### Finding the strain along [0001] under uniaxial stress that gives WN2 (P6_3/mmc) the wanted uniaxial stress

Let's find which strain along [0001] under uniaxial stress brings the uniaxial stress of WN2 (P6_3/mmc) to −10.26 GPa, within 2.00 GPa. The calculations use PBE in VASP. Runs exist for -2.4, -1.2, +1.2 and +2.4 %. Those are the only settings we can pick from.

Our first setting is +1.2 %, and it gives 10.10 GPa.

The current value is too high. It is known that more stretching needs more tensile stress. Following that, the next setting is −2.4 %, with a result of −20.90 GPa.

A straight line through the last two results hits the target at roughly −1.2 %. The nearest setting to that is −1.2 %, which gives −10.34 GPa.

This result is within the tolerance, which ends the search.